Locating a crystal with a set density among crystals of space group Cmc2_1 that contain oxygen

Task: find which of 9 crystals of space group Cmc2_1 that contain oxygen has a density of 5.4 g/cm³, within 0.1 g/cm³. The density is calculated for one candidate at a time with CHGNet 0.3.0 in the chgnet package. Candidates and their known mean atomic masses:

| candidate | mean atomic mass (u) |
|---|---|
| LaTaO4 | 63.98 |
| MgZnCd2O4 | 47.31 |
| Zn2CdO3 | 48.53 |
| ScTaO4 | 48.32 |
| MgSn2O3 | 51.62 |
| MgCu2O3 | 33.23 |
| MgZn2O3 | 33.84 |
| Si2N2O | 20.04 |
| MgCd2O3 | 49.52 |

Guiding rule, from earlier results for crystals of space group Cmc2_1 that contain oxygen: the mean atomic mass and the density mostly rise together, so a higher mean atomic mass points to a higher density.

1. The first candidate is LaTaO4. Its density comes out as 7.5 g/cm³.
2. The result is too high. MgZnCd2O4, with a lower mean atomic mass (47.31 u), follows and gives 5.4 g/cm³.

This crystal meets the target, and no further candidates need to be checked.